Which of 15 crystals that contain tungsten has a maximum zone-centre phonon frequency without LO shift of 805.85 cm⁻¹, within 30.00 cm⁻¹? The maximum zone-centre phonon frequency without LO shift is calculated with SevenNet-l3i5 in SevenNet, one candidate at a time. Known volume per atom of the candidates, from earlier calculations, is listed below.

| candidate | volume per atom (Å³) |
|---|---|
| WSi2 (P6_222) | 13.661 |
| Al4WMo (F222) | 15.523 |
| ZrAl6W (C2/m) | 16.185 |
| VWCN (Pmm2) | 9.703 |
| W2MoSi6 (C222) | 13.612 |
| ZrWO4 (Pc) | 11.957 |
| HfFe2W (P4/mmm) | 14.616 |
| NbWSi3C5 (P3m1) | 11.640 |
| Zr3WMo2N6 (P3m1) | 11.331 |
| VWO5 (Cc) | 11.745 |
| TiW (CsCl type) | 15.939 |
| FeWMoB2 (Cmmm) | 10.526 |
| HfTi2WO8 (Pmmm) | 11.685 |
| TiWSi2Ge2 (F222) | 15.022 |
| GaW4Se8 (F-43m) | 20.877 |

Guide for crystals that contain tungsten, from earlier results: a larger volume per atom mostly comes with a lower maximum zone-centre phonon frequency without LO shift. NbWSi3C5 is run first and yields 858.54 cm⁻¹. Too high. Next comes ZrWO4, with a larger volume per atom of 11.957 Å³, giving 712.68 cm⁻¹. That is too low, so a crystal with a smaller volume per atom is next: HfTi2WO8, at 11.685 Å³. It gives 737.13 cm⁻¹. No match found. The expected volume per atom runs from 11.640 Å³ to 11.685 Å³, based on the results so far and the search rule. No untried candidate lies in this interval. The nearest result was that of NbWSi3C5, at 858.54 cm⁻¹.